At which share of Se replaced by I does the lattice parameter c of Hf2TeSe2S (P3m1) come to 12.787 Å, within 0.010 Å? Calculations with r2SCAN+D3(BJ), run in the unnamed code, are used to settle this. The available settings are 0, 5.56, 12.5 and 25 %, and runs at any other setting are not possible.

The first run, at 0 %, gives 12.599 Å. With the starting setting at the edge of what is available and its result below the target, the search can only proceed in one direction. It moves to 5.56 %, where the calculation returns 12.679 Å.

Drawing a straight line through the two most recent results puts the target near 13.1 %, so the next run uses the closest available setting, 12.5 %, and obtains 12.767 Å. Continuing in the same direction, which proved correct but insufficient, the run at 25 % yields 12.793 Å. With this, the target of 12.787 Å is met within the tolerance, and no further runs are needed.